To find the thickness of a film with (110) faces at which ZnSe (zinc blende) has a minimum direct gap of 2.627 eV, within 0.010 eV, a series of HSE06@PBE calculations was run in GPAW. The crystal structures used here had been relaxed beforehand with PBE. Only the settings 6.1, 8.1, 10.1 and 12.2 Å were available for the runs.

Starting from 12.2 Å, the first result is 2.553 eV. The opening run sat at one end of the available settings, and the value it produced was too low. The remaining candidates all lie on one side, so 10.1 Å comes next. Its result is 2.628 eV. The value is close enough to the target, and the search ends after two runs.